# Selecting from crystals that contain hafnium by formation energy

We now ask which of 15 crystals that contain hafnium has a formation energy of -3.35 eV/atom, within 0.10 eV/atom, calculating the formation energy for one candidate at a time with PBEsol in Quantum ESPRESSO.

The table below gives the mean nearest-neighbour distance of every candidate, taken from earlier calculations.

| candidate | structure | mean nearest-neighbour distance (Å) |
|---|---|---|
| ZrHfTi2O8 | P422 | 1.92 |
| ZrHfCrN3 | P3m1 | 2.16 |
| Hf2NbWO8 | Immm | 2.03 |
| ZrHf2SnO8 | Pmmm | 2.08 |
| Hf3TiC3N | R3m | 2.23 |
| HfTiN2 | R3m | 2.01 |
| HfMo2N3 | P-6m2 | 2.19 |
| CaHfPd10 | P6/mmm | 2.67 |
| ZrHf3Ga2 | Fmm2 | 2.77 |
| Hf8Cr | I4/mmm | 2.86 |
| HfSn3O8 | P-4m2 | 2.04 |
| HfWSi4Sn2O16 | P-4m2 | 1.71 |
| Hf3InN4 | Pm-3m | 2.28 |
| HfSi5N8 | R-3m | 1.84 |
| HfTiV2Si4 | Pmmm | 2.52 |

Earlier results for crystals that contain hafnium show that those with a larger mean nearest-neighbour distance mostly have a higher formation energy, and this guides our choice among the candidates.

The search opens with Hf2NbWO8, whose calculated formation energy is -2.80 eV/atom.

This is too high, so a crystal with a smaller mean nearest-neighbour distance is chosen next: ZrHfTi2O8, with a mean nearest-neighbour distance of 1.92 Å. It gives -3.35 eV/atom.

That falls within the tolerance, so the search ends here with this crystal after two runs.